Which biaxial strain in the (0001) plane puts the density of states near the Fermi level of NbWTeS3 (P3m1) at 0.578 states/eV per atom, within 0.020 states/eV per atom? Calculations with LDA in VASP 6.6.1 settle it. The structures were relaxed with PBE+D3(BJ) beforehand. Runs are only available at -3, -2, -1 and 0 %.

I started at -3 % and got 0.340 states/eV per atom.
Since the starting run used an extreme setting and fell short, everything left lies on one side of it. -2 % is next and gives 0.442 states/eV per atom.
A linear estimate from the last two runs points to about -0.7 %, so I ran the nearest setting, -1 %: 0.578 states/eV per atom.
That is close enough, so the search stops after three runs.

The runs described above, in order:

```
strain (%)	DOS within 0.2 eV of the Fermi level (states/eV per atom)
-3	0.340
-2	0.442
-1	0.578
```